Among 10 crystals of space group P1, one is sought with a band gap of 4.51 eV, within 0.20 eV. Since each band gap must be calculated with PBE in GPAW, the candidates are taken one by one. The geometries entering these calculations come from an earlier relaxation with r2SCAN. For all candidates, the mean atomic mass is known in advance:

| candidate | mean atomic mass (u) |
|---|---|
| Zn12Te10SeS | 90 |
| YZn2InSi2N6 | 40 |
| TiSiSnO6 | 32 |
| Mg4Se3S5 | 41 |
| AlInPO5 | 32 |
| SiGeO4 | 27 |
| Be4Se3S5 | 36 |
| ZnCd4HgSe5S | 95 |
| LuScSiGeO7 | 39 |
| ScInSiGeO7 | 34 |

Among crystals of space group P1, a higher mean atomic mass has mostly been found together with a smaller band gap in earlier results. The search makes use of this. For Zn12Te10SeS, taken first, the result is 1.19 eV. This is too low, so a crystal with a lower mean atomic mass is chosen next: Mg4Se3S5, with a mean atomic mass of 41 u. It gives 0.32 eV. Against expectation, the result for Mg4Se3S5 is further from the target than before. Other factors besides the mean atomic mass must play a role. We continue. Since the value lies below the target, SiGeO4 follows, with its lower mean atomic mass of 27 u. It yields 4.56 eV. This agrees with the target of 4.51 eV within the tolerance, which identifies the crystal sought after three runs.